Among 14 crystals that contain hydrogen, I looked for one with a minimum direct gap of 1.0 eV, give or take 0.2 eV. Each candidate was calculated separately with SCAN in VASP. The crystal structures were relaxed beforehand with a different method, PBE.

These are the candidates, along with their mean atomic mass, which is already known:

```
candidate,structure,mean atomic mass (u)
KNaTe2H2,Pm,53.2
KCuTe2H2,Pm,60.0
NaHf2HO5,Cm,51.2
Y2GaH9,P-3m1,21.4
AlH2F,P4/mmm,12.0
KLiTe2H2,Pm,50.5
SrCaH4,Pmn2_1,22.0
AlH3O3,P2_12_12_1,11.1
ZrMoH2O6,R-3,28.5
MoPbH2O6,R-3,40.1
MoSnH2O6,R-3,31.3
Na3HF2,C2/m,18.0
Na5Sb5P6H2,Cm,50.6
BaTiTe2H2,Pmm2,73.7
```

Among crystals that contain hydrogen, the earlier data show mean atomic mass and minimum direct gap mostly moving in opposite directions: a higher mean atomic mass usually means a smaller minimum direct gap. The choice of candidates follows that. The first candidate is Na3HF2, and its minimum direct gap comes out at 4.8 eV. Since the result is above the target, I picked a crystal with a higher mean atomic mass, KCuTe2H2 with 60.0 u, and got 1.1 eV. This one meets the target of 1.0 eV, so the search ends here after two runs.